Which of 16 films with (110) faces has an ionisation energy of 4.088 eV, within 0.200 eV? The ionisation energy is calculated for one candidate at a time with HSE06@PBE in GPAW 26.7.0. All structures are those obtained by prior relaxation with PBEsol.

For each candidate, the band gap from earlier calculations is as follows.

```json
[
  {"candidate": "Rb3I2Br(110)", "crystal structure": "P4/mmm", "film": "6.0 Å", "band gap (eV)": 4.33},
  {"candidate": "Lu2Si2O7(110)", "crystal structure": "C2/m", "film": "10.6 Å", "band gap (eV)": 5.93},
  {"candidate": "ZnSnP2(110)", "crystal structure": "I-42d", "film": "4.0 Å", "band gap (eV)": 1.84},
  {"candidate": "ZnBeO2(110)", "crystal structure": "I-42d", "film": "4.5 Å", "band gap (eV)": 4.56},
  {"candidate": "CsKS(110)", "crystal structure": "half-Heusler", "film": "10.9 Å", "band gap (eV)": 2.64},
  {"candidate": "ZrPdSn(110)", "crystal structure": "half-Heusler", "film": "4.5 Å", "band gap (eV)": 0.72},
  {"candidate": "PbS(110)", "crystal structure": "rock salt", "film": "16.7 Å", "band gap (eV)": 1.36},
  {"candidate": "ZnCdTeS(110)", "crystal structure": "–", "film": "9 Å, S at the surface", "band gap (eV)": 1.80},
  {"candidate": "Li3Sb(110)", "crystal structure": "Fm-3m", "film": "9.2 Å", "band gap (eV)": 1.40},
  {"candidate": "NaAgCl2(110)", "crystal structure": "P4/mmm", "film": "5.5 Å", "band gap (eV)": 3.28},
  {"candidate": "Pb3TeSeS(110)", "crystal structure": "I4mm", "film": "9.3 Å", "band gap (eV)": 1.11},
  {"candidate": "LiAsSe2(110)", "crystal structure": "C2/m", "film": "10.8 Å", "band gap (eV)": 0.95},
  {"candidate": "SiC(110)", "crystal structure": "zinc blende", "film": "9.3 Å, H-capped", "band gap (eV)": 2.98},
  {"candidate": "HgS(110)", "crystal structure": "–", "film": "12 Å, S at the surface", "band gap (eV)": 1.15},
  {"candidate": "HfC(110)", "crystal structure": "zinc blende", "film": "14.1 Å", "band gap (eV)": 0.87},
  {"candidate": "Cs3I2Br(110)", "crystal structure": "P4/mmm", "film": "6.3 Å", "band gap (eV)": 4.59}
]
```

Candidates are selected according to a trend among films with (110) faces: earlier results show that a larger band gap mostly goes with a higher ionisation energy.

Calculation begins with ZnSnP2(110), whose ionisation energy is 5.828 eV. The value is too high. ZrPdSn(110) is calculated next, because its band gap of 0.72 eV is smaller. The result is 4.203 eV. This crystal is therefore the one sought, and the search ends.